Among 10 crystals of space group Amm2 that contain phosphorus, one was sought whose mean nearest-neighbour distance came to 2.147 Å, to within 0.030 Å. The candidates were calculated one by one with PBE, using the unnamed code.

Already known for all candidates was the mean atomic mass, as shown in the following table.

| candidate | mean atomic mass (u) |
|---|---|
| Al4SbAs2P | 51.3 |
| In4SbAs2P | 95.2 |
| AlIn3P3N | 59.8 |
| Al2B2AsP3 | 30.4 |
| GePN3 | 29.1 |
| Ga4SbAs2P | 72.7 |
| Ga4In4As3P5 | 69.9 |
| Sr4Bi2PN | 101.7 |
| Sr4Al2PN | 56.2 |
| Al3In3Sb2AsP3 | 69.7 |

For crystals of space group Amm2 that contain phosphorus, earlier work had found that the mean nearest-neighbour distance tended to be larger when the mean atomic mass was higher. This served as a guide in choosing candidates.

A first calculation, for Al3In3Sb2AsP3, gave a mean nearest-neighbour distance of 2.528 Å. The result exceeded the target, and a candidate with a lower mean atomic mass was chosen, Al4SbAs2P at 51.3 u. This gave 2.463 Å. This was too high, so a crystal with a lower mean atomic mass was taken next: GePN3, whose mean atomic mass was 29.1 u. It gave 1.696 Å. Since the result was too low, the search moved to Al2B2AsP3, a crystal with a higher mean atomic mass of 30.4 u. Its value was 2.141 Å. The crystal examined last was accordingly the one being looked for.